We search 12 crystals that contain gallium for a density of 6.649 g/cm³, within 0.200 g/cm³. Each candidate is calculated in turn with PBEsol in VASP. The known mean atomic mass of the candidates is as follows.

| candidate | structure | mean atomic mass (u) |
|---|---|---|
| Sc2Al3GaN6 | Amm2 | 27.05 |
| Ga2Ir | P4/mmm | 110.56 |
| Al2GaInSb4 | I-42m | 90.69 |
| AlGaIn10N12 | I-42m | 58.87 |
| LiGaS2 | R3m | 35.20 |
| Ca3GaN3 | P4/mmm | 33.14 |
| Ga6In2SbAsP6 | P1 | 64.41 |
| Li2AlGaO4 | Pc | 21.82 |
| Y2GaTlO6 | R3 | 54.79 |
| Sr2GaSbO6 | P4/mbm | 46.27 |
| GaAgSeS | Pm | 72.16 |
| Li3Ga | Fm-3m | 22.64 |

In earlier results for crystals that contain gallium, the mean atomic mass and the density mostly rise together. A higher mean atomic mass thus points to a higher density. This guides the choice.

Li2AlGaO4 is calculated first. It gives 3.466 g/cm³. Too low. The next candidate should have a higher mean atomic mass. AlGaIn10N12, at 58.87 u, gives 6.671 g/cm³. With 6.671 g/cm³, AlGaIn10N12 meets the target. The search ends after two runs.